Goal: among 13 crystals that contain sulfur, find one with a band gap of 1.848 eV, within 0.100 eV. Band gap is calculated one candidate at a time with DD-PBE0 in the unnamed plane-wave code. Structures were relaxed beforehand with r2SCAN. Known mean atomic mass for each candidate:

| candidate | structure | mean atomic mass (u) |
|---|---|---|
| Al2Se2S | Imm2 | 49 |
| Mg3ZnSe2S2 | C2 | 45 |
| Mg2SeS | I-42d | 40 |
| Mg6Se5S | P-62m | 48 |
| ScCuS2 | I-42d | 43 |
| AlAuS2 | I-42d | 72 |
| Mg6SeS5 | P-62m | 32 |
| MgZn3Se2S2 | C2 | 55 |
| LiAlS2 | I-42d | 25 |
| AlAgS2 | I-42d | 50 |
| NaAlS2 | I-42d | 29 |
| MgS | NiAs type | 28 |
| AlGaS5 | I-4 | 37 |

Earlier results for crystals that contain sulfur show that a higher mean atomic mass mostly comes with a smaller band gap. This guides the choice of candidate. Mg3ZnSe2S2 is run first and gives 4.152 eV. The result is above target, so AlAuS2, with a higher mean atomic mass of 72 u, is next. It gives 1.856 eV. That matches the target of 1.848 eV, so this crystal is the answer. Search closed after two runs.